## Search among crystals of two elements for a given elastic constant C44

This entry records a search among 12 crystals of two elements for one with an elastic constant C44 of 74.05 GPa, to within 4.00 GPa. Candidates are calculated one after another using PBEsol in GPAW. From previous calculations, the following values of the mean nearest-neighbour distance are known for the candidates.

```
candidate   structure  mean nearest-neighbour distance (Å)
TiPd3      Cu3Au type                               2.7364
Ta3Si           Pm-3n                               2.6133
CO2          P4_12_12                               1.3718
CaTl3      Cu3Au type                               3.3596
NiSb        NiAs type                               2.5621
GaTe        rock salt                               2.8998
CuO         rock salt                               2.0943
NaGe2       CdI2 type                               2.6879
SrB6            Pm-3m                               1.8889
PdTe        NiAs type                               2.7778
LaBi        rock salt                               3.2794
Ba3Si2       P4_32_12                               2.9863
```

Among crystals of two elements, a larger mean nearest-neighbour distance has in earlier results mostly gone with a lower elastic constant C44, and the selection is made accordingly.

The first calculation, for GaTe, yielded 16.17 GPa. Too low. Following the rule of thumb, CuO was chosen next for its smaller mean nearest-neighbour distance of 2.0943 Å, and it gave 47.94 GPa. The straight line through the two latest results met the target at a mean nearest-neighbour distance of about 1.4323 Å, and CO2, at 1.3718 Å, was the nearest candidate left. It gave 196.53 GPa. A linear estimate from the last two results placed the target at a mean nearest-neighbour distance of about 1.9673 Å. The nearest candidate left was SrB6 (1.8889 Å), which gave 72.46 GPa. This identifies the crystal in question, and no further candidates were examined.